This search aimed to find, among 9 crystals of space group P4/mmm that contain chlorine, one whose band gap came within 0.060 eV of 0.929 eV. Each candidate was calculated in turn with LDA using GPAW 26.7.0. Earlier calculations had provided the mean nearest-neighbour distance for every candidate. These values are given in the following table.

| candidate | mean nearest-neighbour distance (Å) |
|---|---|
| Mg2SnPCl3 | 2.67 |
| Ag2ClF | 2.46 |
| RbLiPb2Cl6 | 2.97 |
| RbCuPb2Cl6 | 2.87 |
| WClO2 | 2.00 |
| RbKPb2Cl6 | 2.97 |
| LuBi2ClO4 | 2.34 |
| RbKCl2 | 3.11 |
| RbNaPb2Cl6 | 2.97 |

Earlier results for crystals of space group P4/mmm that contain chlorine showed that those with a larger mean nearest-neighbour distance mostly had a larger band gap, and this guided the choice of candidates.

First, Mg2SnPCl3 was calculated, with a result of 0.000 eV.

The result was too low. A candidate with a larger mean nearest-neighbour distance was therefore chosen, RbCuPb2Cl6 at 2.87 Å, and it gave 0.968 eV.

The search therefore ended with this crystal, which came within the tolerance of the target.